### Matching an ionisation energy within films with (100) faces

The goal is to find, among 8 films with (100) faces, one with an ionisation energy of 3.407 eV ± 0.090 eV. Each candidate is calculated with PBE in VASP 6.6.1. The band gap of each candidate is known from earlier calculations:

| candidate | crystal structure | film | band gap (eV) |
|---|---|---|---|
| AlGaO3(100) | C2/m | 20.9 Å | 2.7 |
| Na3Ag2Cl5(100) | C2/m | 22.9 Å | 2.4 |
| LiP5(100) | Pna2_1 | 5.3 Å | 0.7 |
| Si3Ge2Sn(100) | Imm2 | 8.1 Å, H-capped | 0.9 |
| Cd3Se2S(100) | Imm2 | 6.5 Å | 1.5 |
| Al3AsN2(100) | Imm2 | 9.9 Å | 1.3 |
| NaAg4Br5(100) | C2/m | 12.0 Å | 0.8 |
| NaZnSb(100) | P4/nmm | 4.5 Å | 0.4 |

Earlier results for films with (100) faces show that those with a larger band gap mostly have a higher ionisation energy. This guides the choice of the next candidate.

We start with NaAg4Br5(100). Its ionisation energy comes out as 6.080 eV.

The result is above the target. We move to a smaller band gap and try NaZnSb(100) (0.4 eV), which gives 3.409 eV.

The search therefore ends here, with this crystal as the one sought.